The aim was to find the share of As replaced by P at which ZnSnAs2 (I-42d) has a density of 4.879 g/cm³, to within 0.050 g/cm³, using PBEsol calculations in the unnamed plane-wave code. Calculations are available only at 0, 25, 50, 75 and 100 %, so the answer is limited to these settings.

A first calculation at 0 % yields 5.541 g/cm³. With the first run at an extreme setting giving too high a value, there was only one way to go, and 50 % was run next, giving 5.102 g/cm³.

A straight line through the last two runs reaches the target at about 75 %. The nearest available setting is 75 %, which gives 4.853 g/cm³. The target, 4.879 g/cm³, is thus reached within the tolerance after three runs, and the search ends.